### Finding the biaxial strain in the (110) plane that gives PbSe (rock salt) a target mean nearest-neighbour distance

We ask at which biaxial strain in the (110) plane the mean nearest-neighbour distance of PbSe (rock salt) reaches 3.1149 Å, within 0.0010 Å. We answer this with PET-OMat-S calculations in UPET. Calculations are available only at -0.8, 0, +0.8 and +1.6 %.

We start at +0.8 %. This gives 3.1118 Å. The result to date is too low. The next step follows from the fact that stretching a crystal usually moves its atoms apart. Setting +1.6 % gives 3.1144 Å. It matches 3.1149 Å within the tolerance. The search ends after two runs.